Finding the biaxial strain in the (100) plane that gives ZrHfO4 (P-4m2) a chosen in-plane stress

For ZrHfO4 (P-4m2), the in-plane stress should reach -11.1 GPa, within 0.9 GPa. The task is to find the biaxial strain in the (100) plane at which this happens. Each run is a PBEsol calculation in the unnamed code. The calculations can only be done at -3, -1.5, +1.5 and +3 %.

The first run, at -1.5 %, gives -4.8 GPa.

So far the result is too high. Since more stretching needs more tensile stress, the next setting should be -3 %. The run with -3 % gives -10.5 GPa.

The result matches -11.1 GPa within the tolerance. So the search stops after two runs.